## Setting the volume per atom of GeSn3O8 (P2/m) through the share of Sn replaced by Zr

The goal is a volume per atom of 11.52 Å³ for GeSn3O8 (P2/m), within 0.03 Å³. We look for the share of Sn replaced by Zr that gives it. The runs use rigid-ion Morse in LAMMPS. There are runs at 0, 33.3, 66.7 and 100 %. Those are the only settings we can use.

At 100 %, the first run gives 11.93 Å³. With the extreme setting yielding an excessive value in the first run, the remaining candidates all lie on a single side. The subsequent calculation at 33.3 % returns 11.51 Å³. This meets the target 11.52 Å³ within the tolerance. No more runs are needed.